Finding the share of Ge replaced by Si that gives Ge2Sn3 (Cm) the wanted lattice parameter a

Our question is this: which share of Ge replaced by Si brings the lattice parameter a of Ge2Sn3 (Cm) to 7.61 Å, to within 0.01 Å? To find out, we run calculations with r2SCAN in VASP 6.6.1. Only the settings 0, 25, 50, 87.5 and 100 % can be used for the runs, so we have to pick from this list.

The calculation at 50 % comes first and gives 7.55 Å. Too low. To see which way the value moves, we need a second run, this time at 87.5 %. It gives 7.48 Å. With a straight line through the two latest results, we expect the target near 18 %. The nearest setting we have is 25 %, and there we get 7.58 Å. If we draw a straight line through the last two results, it hits the target at about 6 %. We run the nearest available setting, 0 %, and get 7.61 Å. We have hit the target of 7.61 Å closely enough, so no more runs are needed. In total the search took four runs.

To sum up, this table shows each run we made, in the same order as in the text.

```
share replaced (%),a (Å)
50,7.55
87.5,7.48
25,7.58
0,7.61
```